**Biaxial strain in the (001) plane needed to reach a target minimum direct gap for NaLaZr2O6 (I-42m)**

Sought here is the biaxial strain in the (001) plane that gives NaLaZr2O6 (I-42m) a minimum direct gap of 3.61 eV within 0.01 eV. The values come from PBE in GPAW. Sampling is restricted to -2, -1, 0, +1 and +2 %, with nothing in between.

With +1 % as the starting point, the value is 3.70 eV. One point cannot show which way lowers the value, so a second run is made at -1 %: 3.78 eV. Since the last step moved away from the target, the next run is at +2 % on the other side, giving 3.61 eV. This falls within the tolerance, so the search for 3.61 eV ends with three runs.